Among 13 films that contain silicon we look for a crystal whose work function is 4.85 eV to within 0.05 eV. Each candidate is calculated separately with PBEsol, using GPAW 26.7.0.

For each candidate, the table lists the mean nearest-neighbour distance obtained in earlier calculations.

```
candidate        crystal structure                     film  mean nearest-neighbour distance (Å)
SrAl2Si2(11-20)              P-3m1                    6.3 Å                                2.609
Si3GeSnC3(010)                  Cm                   10.3 Å                                1.958
Si3Ge2C(100)                  Imm2                    7.2 Å                                2.028
WSiC2(11-20)                   R3m                    9.3 Å                                1.898
NbWSi3Ge(010)                 Amm2                    9.2 Å                                2.588
TiSi2(001)                    Fddd                   10.6 Å                                2.518
W3Si5Ge(010)                  Fmm2                   13.7 Å                                2.544
NbSi2(0001)                 P6_422                    8.8 Å                                2.565
HfTiSi4(010)                  Amm2                    7.2 Å                                2.491
CoSi2(110)                fluorite                    7.5 Å                                2.295
CoNiSi4(11-20)                R-3m                    7.5 Å                                2.306
W3Si4Ge2(001)                    –  12 Å, Ge at the surface                                2.604
TiTaSi2Ge2(110)               F222                    8.4 Å                                2.542
```

For films that contain silicon, earlier results suggest that a larger mean nearest-neighbour distance usually comes with a smaller work function, so the choice follows that trend.

The search begins with TiSi2(001), and the result is 3.79 eV.

A candidate with a smaller mean nearest-neighbour distance should bring the value up. The next one is Si3GeSnC3(010), whose mean nearest-neighbour distance is 1.958 Å, and it gives 4.95 eV.

Joining the last two results by a straight line gives a mean nearest-neighbour distance of about 2.006 Å for the target. Among those left, Si3Ge2C(100) is closest, at 2.028 Å, and it gives 4.82 eV.

After three runs, Si3Ge2C(100) is found to meet the target with 4.82 eV.